## A search among crystals of two elements for a target density

Among 11 crystals of two elements, one with a density of 4.10 g/cm³ within 0.50 g/cm³ is sought. Candidates are calculated one after the other with PBE using VASP 6.6.1.

Values of the mean atomic mass, available beforehand for every candidate, are collected in the table below.

| candidate | structure | mean atomic mass (u) |
|---|---|---|
| BeSe | P4_2/mnm | 44 |
| TiW4 | I4/m | 157 |
| TaIr3 | Cu3Au type | 189 |
| V2N | rutile | 39 |
| CoAg | Cmmm | 83 |
| ZrOs | CsCl type | 141 |
| SiO2 | Ima2 | 20 |
| ZnSb2 | Pa-3 | 103 |
| BaPb3 | R-3m | 190 |
| Ga2Pd | I4/mcm | 82 |
| MgZn | WC type | 45 |

In selecting candidates, use is made of the observation, based on earlier results for crystals of two elements, that a higher mean atomic mass is mostly associated with a higher density.

The calculation for ZrOs, taken first, gives 13.22 g/cm³.

Since the result exceeds the target, the next candidate is chosen with a lower mean atomic mass. This is BeSe, with a mean atomic mass of 44 u, and its calculation yields 4.01 g/cm³.

With this result, the crystal sought has been found, the target of 4.10 g/cm³ having been met after two runs.